At which share of Ni replaced by Co does the formation energy of MnNi6Pt (Fm-3m) reach -0.07 eV/atom, within 0.01 eV/atom? We answer this with PBEsol calculations in GPAW. Runs can be carried out only at 0, 33.3, 66.7, 83.3 and 100 %, with no intermediate settings.

At 83.3 %, the initial calculation yields 0.03 eV/atom. Too high, but a single point leaves the direction open, so a second run follows at 66.7 %. It yields 0.01 eV/atom. From a straight line through the last two runs, the target lies near 0 %. Running at the nearest setting, 0 %, yields -0.06 eV/atom. This lies within the tolerance, and the search ends after three runs.